Question for this entry: which of the 11 films with (100) faces that contain tin reaches a surface energy of 0.50 J/m² (within 0.04 J/m²)? Each candidate gets its own MACE-MPA-0 calculation in MACE.

Listing the mean nearest-neighbour distance of each candidate, taken from calculations done before:

| candidate | crystal structure | film | mean nearest-neighbour distance (Å) |
|---|---|---|---|
| NiCuAgSn(100) | Pmn2_1 | 4.5 Å | 2.606 |
| Ni3Sn(100) | Pmmn | 8.5 Å | 2.573 |
| SnSiO4(100) | I-4 | 5.3 Å | 1.715 |
| ZrSnTe(100) | P4/nmm | 4.1 Å | 2.918 |
| Sr2TiSnO6(100) | I4/m | 5.7 Å | 2.023 |
| CuAuSn8(100) | C222 | 13.3 Å | 2.755 |
| MgSn(100) | Pmmn | 5.3 Å | 2.977 |
| Sc2Ni2Sn(100) | P4/mbm | 3.6 Å | 2.482 |
| CuAg2Sn(100) | Pmn2_1 | 6.9 Å | 2.826 |
| SrSnP(100) | P4/nmm | 8.6 Å | 2.647 |
| InSn2(100) | P2_1 | 8.9 Å | 3.124 |

Among films with (100) faces that contain tin, a larger mean nearest-neighbour distance has mostly gone with a lower surface energy in earlier results, so I let that guide the choice. I started with Sc2Ni2Sn(100) and got 1.30 J/m². That is too high, so next is a crystal with a larger mean nearest-neighbour distance: InSn2(100), at 3.124 Å. It gives 0.32 J/m². A straight line through the last two results puts the target at a mean nearest-neighbour distance of about 3.006 Å. Among those left, MgSn(100) comes nearest (2.977 Å), and it gives 0.50 J/m². That matches 0.50 J/m² within tolerance, so I have my crystal.